## Biaxial strain in the (001) plane as a control on the in-plane stress of TaW6 (I4/mmm)

At which biaxial strain in the (001) plane does the in-plane stress of TaW6 (I4/mmm) reach 4.497 GPa, within 0.800 GPa? We answer this with PBE calculations in SIESTA. Only the settings -1.5, -0.75, +0.75 and +1.5 % are available for runs.

Starting at +1.5 % gives 7.796 GPa. It is known that more stretching needs more tensile stress. The value so far is too high, so the next run uses +0.75 %, with a result of 4.127 GPa. This falls within the tolerance. The search is complete after two runs. Interpolated between the runs, 4.497 GPa corresponds to about +0.826 %.